At which share of Pt replaced by Al does the density of ThPt3 (P6_3/mmc) reach 9.94 g/cm³, within 0.60 g/cm³? PBEsol calculations in the unnamed plane-wave code answer this. You can run the calculation at 0, 33.3, 66.7, 83.3 and 100 %, but at no other setting.

At 83.3 %, the first result is 8.09 g/cm³. The value falls short of the target. To find the direction, a second run is made at 66.7 %. It gives 10.10 g/cm³. That meets the target 9.94 g/cm³ within the tolerance. Search complete after two runs.